Calculations with rev-vdW-DF2 in VASP 6.6.1 were used to find which of 11 crystals of space group P2_1/m has a band gap of 1.895 eV, within 0.040 eV. We calculated one candidate at a time. Earlier calculations provide the mean nearest-neighbour distance for every candidate. These values are given in the following table.

```
candidate  mean nearest-neighbour distance (Å)
NbPtSe4                                  2.542
TiS3                                     2.257
ZrS3                                     2.349
TiPtSe4                                  2.535
HfTeS                                    2.647
GeSnTe2                                  2.974
AgCSN                                    1.600
Sn2SeS                                   2.700
ReWTe4                                   2.721
ZrTe3                                    2.921
HfS3                                     2.342
```

The search is guided by a trend seen in earlier results for crystals of space group P2_1/m. In these, a larger mean nearest-neighbour distance is mostly accompanied by a smaller band gap.

For the first candidate, HfTeS, the band gap came out as 0.000 eV. The last result fell short of the target. We therefore moved to a smaller mean nearest-neighbour distance and calculated AgCSN (1.600 Å), obtaining 1.898 eV. It is therefore the crystal that was looked for. The search required two runs.